The question is this. At which biaxial strain in the (001) plane does the volume per atom of CsF (rock salt) reach 27.0 Å³, within 0.1 Å³? We answer it with calculations using r2SCAN in GPAW 26.7.0. Only a fixed set of settings can be run: -3, -2, -1 and 0 %.

We start at 0 %. The result is 27.4 Å³. Here the result is too high. Since stretching a crystal usually gives it more volume, we can tell where to look rather than guess. The next run uses -1 %, and it yields 27.0 Å³. That is close enough to 27.0 Å³, and we can stop here.